**WSe2 (single layer): setting the maximum zone-centre phonon frequency without LO shift by changing the biaxial strain in its plane**

At which biaxial strain in its plane does the maximum zone-centre phonon frequency without LO shift of WSe2 (single layer) reach 306.14 cm⁻¹, within 0.60 cm⁻¹? Calculations with PBEsol in ABINIT 10.8.3 answer this. Only the values 0, +1, +2 and +4 % can be sampled in the calculations.

A first run at 0 % yields 308.62 cm⁻¹. Run one used the outermost setting, and the value came out too high. The remaining settings are all on one side. The search moved to +1 %. This run gave 306.01 cm⁻¹. The result is within the tolerance, so the search stops. In total we made two runs.